This search goes through 14 films that contain tellurium one at a time, calculating the ionisation energy with PBEsol in the unnamed plane-wave code, until one reaches 4.829 eV within 0.030 eV.

The table below gives the mean nearest-neighbour distance of every candidate, taken from earlier calculations.

```
candidate             crystal structure                     film  mean nearest-neighbour distance (Å)
GaInTe5(100)                        I-4                   11.9 Å                                 2.69
Sc2Tl5Bi3Te10(11-20)                  –  11 Å, Sc at the surface                                 3.00
HgTe(110)                   zinc blende                   14.0 Å                                 2.77
Zn5Te2Se2S(11-20)                   R3m                    4.1 Å                                 2.39
MgZn4Te5(11-20)                     R3m                    4.3 Å                                 2.58
Zn5Te3S2(11-20)                     R3m                    8.2 Å                                 2.40
CdTe(10-10)                      P3_121                   13.1 Å                                 2.75
Hg2TeSe(11-20)                     P3m1                    4.5 Å                                 2.60
Ag2HgSiTe4(100)                   I-42m                    9.4 Å                                 2.59
Zn4BeTe2Se3(100)                   Imm2                    8.1 Å                                 2.39
Sc2TeS2(010)                       Immm                    7.6 Å                                 2.56
MgZn2Te3(100)                         –  11 Å, Te at the surface                                 2.62
FeSbTe(001)                      P2_1/c                   17.6 Å                                 2.47
Lu2Tl5Bi3Te10(11-20)                  –  11 Å, Lu at the surface                                 3.05
```

For films that contain tellurium, earlier data show a lower ionisation energy mostly accompanying a larger mean nearest-neighbour distance. That trend informs which candidate comes next.

1. A first run on Zn4BeTe2Se3(100) returns an ionisation energy of 5.306 eV.
2. Above target, hence a candidate with a larger mean nearest-neighbour distance: MgZn2Te3(100), with 2.62 Å, giving 5.366 eV.
3. The rule of thumb fails for MgZn2Te3(100), whose result is further off than before. So more than mean nearest-neighbour distance is at work here. Carrying on. As the result is above the target, the next candidate should have a larger mean nearest-neighbour distance. Sc2Tl5Bi3Te10(11-20), at 3.00 Å, comes out at 4.603 eV.
4. As the result is below the target, the next candidate should have a smaller mean nearest-neighbour distance. HgTe(110), at 2.77 Å, comes out at 4.826 eV.

This crystal meets the target of 4.829 eV, so no further candidates need checking.